We seek the share of N replaced by C at which HfWN2 (P-6m2) has a density of states near the Fermi level of 0.47 states/eV per atom, within 0.02 states/eV per atom. The answer comes from r2SCAN calculations in the unnamed plane-wave code. The available settings are 0, 33.3, 50, 83.3 and 100 %. No others can be used.

A first run at 100 % gives 0.52 states/eV per atom. The search started from an extreme setting. That run gave a value that was too high. All remaining settings therefore lie on one side. The next choice was 83.3 %, which gave 0.47 states/eV per atom. This matches the target within the tolerance, so the search ends after two runs.